The target is a minimum direct gap of 5.84 eV, within 0.20 eV. There are 10 films that contain beryllium to choose from. Candidates are calculated one by one, using PBEsol in VASP.

For each candidate, the mean nearest-neighbour distance has already been calculated. The values are collected below.

```
candidate	crystal structure	film	mean nearest-neighbour distance (Å)
MgBeHgS3(11-20)	P3m1	3.9 Å	2.20
BeO(10-10)	wurtzite	11.7 Å	1.60
ZnBeCdSe3(11-20)	P3m1	7.9 Å	2.33
LiBeBO3(010)	P-1	4.0 Å	1.49
BeF2(10-11)	P6_222	6.6 Å	1.51
Mg4Be2Ge3(111)	–	11 Å, Be at the surface	2.68
Be3Te2S(110)	–	12 Å, S at the surface	2.26
MgBeO2(11-20)	P3m1	4.5 Å	1.66
Be3HgSe2S2(11-20)	R3m	3.6 Å	2.12
Mg2Be4P3N(010)	Cm	7.0 Å	1.99
```

For films that contain beryllium, earlier results link two properties. When the mean nearest-neighbour distance is larger, the minimum direct gap is mostly smaller. The search follows this trend.

Start with ZnBeCdSe3(11-20). The calculation gives 1.97 eV. Too low. The next candidate needs a smaller mean nearest-neighbour distance. That is BeF2(10-11), at 1.51 Å. Its result is 6.74 eV. A straight line through the last two results puts the target at a mean nearest-neighbour distance of about 1.66 Å. Among the crystals left, MgBeO2(11-20) comes nearest, at 1.66 Å. It gives 3.33 eV. The last two results define a straight line. That line meets the target at a mean nearest-neighbour distance near 1.55 Å. So BeO(10-10) is next, at 1.60 Å. It yields 5.86 eV. That is close enough to 5.84 eV. So this crystal is the answer. It took four runs.